Looking through crystals of two elements for a wanted electronic permittivity

Search over 14 crystals of two elements for an electronic permittivity of 3.129, to within 0.200. Calculations: PBE in VASP 6.6.1, one crystal at a time. Earlier calculations already give the band gap of every candidate. Listed below.

```
candidate           band gap (eV)
B6P (R-3m)                   2.48
NaO (P-62m)                  1.77
BeTe (wurtzite)              2.23
BeSe (P4_2/mnm)              2.92
BeTe (zinc blende)           2.02
MgF2 (rutile)                6.85
AlCl3 (P321)                 2.53
TiO2 (P4_2/nmc)              2.50
SiO2 (Fd-3m)                 5.37
PbI2 (rutile)                2.07
CaCl2 (fluorite)             4.88
BeO (zinc blende)            6.84
GeO2 (Fd-3m)                 2.58
WN2 (P6_3/mmc)               1.23
```

Guide for the search: among crystals of two elements, the band gap and the electronic permittivity have mostly moved in opposite directions in earlier results, a larger band gap going with a lower electronic permittivity.

For WN2, taken first, the calculated electronic permittivity is 14.133. Too high, so next a crystal with a larger band gap: MgF2 (band gap 6.85 eV), which gives 1.971. A straight line through the last two results puts the target at a band gap of about 6.31 eV. Nearest of those left is BeO, at 6.84 eV, and it gives 3.106. This is the crystal sought (target 3.129). Search stopped after three runs.